The goal: among 14 crystals that contain indium, find a volume per atom of 10.9 Å³. Within 0.6 Å³ is fine. The volume per atom comes from PBEsol, run in VASP 6.6.1, candidate by candidate.

For each candidate we already know the mean atomic mass. Here it is:

| candidate | structure | mean atomic mass (u) |
|---|---|---|
| Sc2InN3 | I-4m2 | 41.1 |
| In2CoNiBi2 | R3m | 127.5 |
| ZrInAu2 | Heusler | 150.0 |
| AlIn2B3As6 | Cm | 61.5 |
| AlGaIn2As4 | I-4 | 78.3 |
| KInP2O7 | C2 | 29.8 |
| MnIn2CdCl6 | R3 | 61.0 |
| GaInSe2 | P4/mmm | 85.6 |
| In3CuAu2Sn6 | P3m1 | 126.2 |
| InB3P2N2 | P3m1 | 29.7 |
| In2TeS2 | I4/mmm | 84.3 |
| In3TlN4 | P3m1 | 75.6 |
| AlGa9In2N12 | P31m | 43.8 |
| Al5In3Sb8 | P3m1 | 90.8 |

Earlier results for crystals that contain indium show a pattern. Those with a higher mean atomic mass mostly have a larger volume per atom. We use that to pick the next candidate.

1. For In2CoNiBi2, the volume per atom is 21.0 Å³. That's our starting point.
2. Above target. Next is AlIn2B3As6, whose mean atomic mass is lower, at 61.5 u. We get 19.3 Å³.
3. Too high. So next we want a lower mean atomic mass. That's InB3P2N2, at 29.7 u. It gives 11.1 Å³.

That is within the tolerance of the target. So we have found it, after three runs.